Here we search for the biaxial strain in the (001) plane that gives Sc2GeTeS3 (Imm2) a mean nearest-neighbour distance of 2.470 Å, to within 0.001 Å. The calculations are done with LDA, using GPAW. We cannot choose any setting we like here. The only ones we can run are 0, +1.2, +2.4 and +3.6 %.

Our first calculation is at 0 %, and the result is 2.462 Å. At this point the result is too low. Here a basic fact helps us: stretching a crystal usually moves its atoms apart. Following it, we choose +2.4 % for the next run and obtain 2.471 Å. Because this is within the tolerance, the search is finished after two runs.